### Search for a specified elastic constant C33 in crystals of space group P4/nmm

Using SevenNet-0 in SevenNet 0.13.0, we calculate the elastic constant C33 of 16 crystals of space group P4/nmm one by one until a value of 311.0 GPa, within 10.0 GPa, is found.

For each candidate, the mean nearest-neighbour distance from earlier calculations is given below.

| candidate | mean nearest-neighbour distance (Å) |
|---|---|
| NiPd2RuGe2 | 2.431 |
| ThSbS | 2.816 |
| Na2Ag2TeSe | 2.921 |
| PdIrGe | 2.432 |
| MgPd2Sn2 | 2.755 |
| MgInBi | 3.079 |
| PdRuGe | 2.474 |
| LiPd2AsO4 | 1.992 |
| CaTiBePb2 | 2.761 |
| CoPdGe | 2.397 |
| Hf2Cu3 | 2.696 |
| YMnAs2 | 2.655 |
| LiLaSb2 | 3.002 |
| BaCuOF | 2.415 |
| ZrSeO | 2.448 |
| La2PN | 2.527 |

The choice of candidates follows a trend from earlier results for crystals of space group P4/nmm: a larger mean nearest-neighbour distance mostly comes with a lower elastic constant C33.

We start with NiPd2RuGe2, which gives 264.2 GPa.

The value is too low. We therefore turn to CoPdGe, whose mean nearest-neighbour distance is smaller at 2.397 Å, and obtain 305.0 GPa.

This crystal meets the target, and no further candidates are examined.